## Choosing the share of Ge replaced by Si to tune the volume per atom of AlMoGe (P3_212)

Using CP2K and PBE, we sought the share of Ge replaced by Si at which the volume per atom of AlMoGe (P3_212) comes to 14.679 Å³, with a tolerance of 0.050 Å³. The calculations are limited to 0, 33.3, 66.7 and 100 %.

The run at 33.3 % comes first and gives 14.986 Å³.

The value is too high. With only one point, the direction is unclear, so we try 100 %, which gives 14.382 Å³.

A linear estimate from the last two runs puts the target at about 67 %, so we run the closest setting, 66.7 %, and get 14.684 Å³.

That is within tolerance, so no further run is needed. The search took three runs.